**Matching a wanted change in volume per atom among point defects in crystals that contain antimony**

Which of 14 point defects in crystals that contain antimony has a change in volume per atom of −0.909 %, give or take 0.200 %? To answer this, we calculate the change in volume per atom of one candidate after another, using PBEsol in VASP. The following table shows the distance to the site's neighbours for each candidate, as obtained in earlier calculations.

```
candidate     crystal structure                      defect  mean distance to neighbours (Å)
AuSb2                      Pa-3                    12.5% Bi                           2.8733
Bi2SbSe3                  P-3m1  Pb-doped, cell of 24 atoms                           3.0709
In2Au2BiSb                P-4m2                      25% Sn                           2.8448
Ga3SbP2                    P3m1                    8.33% Zn                           2.3710
AlGa3Sb2As2               P-4m2  Be-doped, cell of 32 atoms                           2.4193
InAlSb2                   I-42d  Si-doped, cell of 32 atoms                           2.5280
Al3Ga2Sb2As3                R3m  Ge-doped, cell of 30 atoms                           2.5519
Ga4InSb5                     Cm  Al-doped, cell of 30 atoms                           2.6707
AlInSbAs                   Pmm2  Zn-doped, cell of 32 atoms                           2.5437
Sb4AsPS4                     Cm  Te-doped, cell of 30 atoms                           2.9211
AlGa3SbAs3                 Amm2  Hg-doped, cell of 32 atoms                           2.6210
La4Sb3                    I-43d  Pb-doped, cell of 28 atoms                           3.3502
AlSb                zinc blende                      25% Pb                           2.9379
TaRuSb             half-Heusler  Co-doped, cell of 24 atoms                           2.5945
```

Among point defects in crystals that contain antimony, earlier results show that the change in volume per atom is mostly larger when the distance to the site's neighbours is larger, which gives us a sensible order in which to test the candidates.

As a first candidate we take Ge-doped Al3Ga2Sb2As3, which gives 0.633 %. Too high. A crystal with a smaller distance to the site's neighbours should bring us closer, so we try Ga3SbP2 with 8.33% Zn with 2.3710 Å, which gives −0.999 %. This crystal is therefore the one we were looking for, and the search ends here.